Which of 9 crystals of three elements has a minimum direct gap of 3.17 eV, within 0.06 eV, is determined by calculating the minimum direct gap for one candidate at a time with PBE in Quantum ESPRESSO.

Earlier calculations give the formation energy of every candidate, as listed in the following table.

```
candidate         structure  formation energy (eV/atom)
Ba2I2O                 Cmmm                       -2.10
SnPS3                P2_1/c                       -0.36
HfSiO4               P2_1/c                       -2.93
Mg6TeS5                P3m1                       -1.31
TaBiSe4                C2/c                       -0.48
Ga2Ge2O7               C2/c                       -1.69
NaBiO2                 C2/m                       -1.25
HfPbO3     cubic perovskite                       -2.48
BaSrO4                 I422                       -1.66
```

The choice is guided by earlier results for crystals of three elements, in which a higher formation energy mostly came with a smaller minimum direct gap.

For Ga2Ge2O7, the first candidate, a minimum direct gap of 2.53 eV is obtained. A lower formation energy is sought because the last value is too low. The candidate Ba2I2O (-2.10 eV/atom) is taken and gives 2.67 eV. As the last value lies below the target, HfPbO3, with a lower formation energy of -2.48 eV/atom, follows. It yields 2.48 eV. Contrary to the rule of thumb, the value for HfPbO3 lies further from the target. The formation energy is therefore not the only factor, and the search goes on. With the result too low, HfSiO4 is calculated next, as its formation energy of -2.93 eV/atom is lower. The value obtained is 3.17 eV. This crystal is therefore the one sought, and the search ends after four runs.